To see where the volume per atom of Al5Ni2 (I4/mmm) comes to 13.77 Å³ within 0.01 Å³, I varied the strain along [110] under uniaxial stress and calculated each case with PBEsol in Quantum ESPRESSO. Any run I do has to be at one of -1.2, 0, +1.2 and +2.4 %, as no other settings are possible.

Starting at 0 %, I got a value of 13.69 Å³. The value so far was too low. Since stretching a crystal usually gives it more volume, I knew which side to go to, and the next run at +2.4 % gave 13.84 Å³. The last two runs, joined by a straight line, point to about +1.3 %. I went with +1.2 %, the closest I could do, which gave 13.77 Å³. That falls within the tolerance, so I did not need further runs. It took three runs in all.